Using LDA in the unnamed plane-wave code, I look for the biaxial strain in the (0001) plane at which the mean nearest-neighbour distance of Fe3CoNiPt (P3m1) equals 2.3487 Å, within 0.0020 Å. For this exercise, runs are possible at -2.25, -1.5, -0.75 and 0 % only.

At 0 %, the first result is 2.3689 Å. The current result is too high. I use the fact that stretching a crystal usually moves its atoms apart to choose the side, and run −1.5 %. The result is 2.3501 Å. This meets the target of 2.3487 Å within the tolerance, and the search stops.